This section determines the biaxial strain in the (001) plane for which ZnCdTe2 (P-4m2) has a volume per atom of 30.777 Å³, with a tolerance of 0.060 Å³. The calculations were done with LAMMPS 22 Jul 2025 at the bond-order level. Settings other than 0, +1.2, +2.4 and +3.6 % cannot be run.

The search starts at 0 %, with a result of 30.606 Å³. Given that the present value is too low and that stretching a crystal usually gives it more volume, the appropriate next setting is +2.4 %. It gives 31.174 Å³. A linear estimate from the last two points puts the target near +0.7 %. The run at +1.2 %, the closest available setting, gives 30.901 Å³. No setting satisfies the tolerance. The neighbouring settings 0 % and +1.2 % bracket the target of 30.777 Å³, and of these +1.2 % comes closest, with 30.901 Å³. Interpolating linearly between them places 30.777 Å³ at about +0.7 %.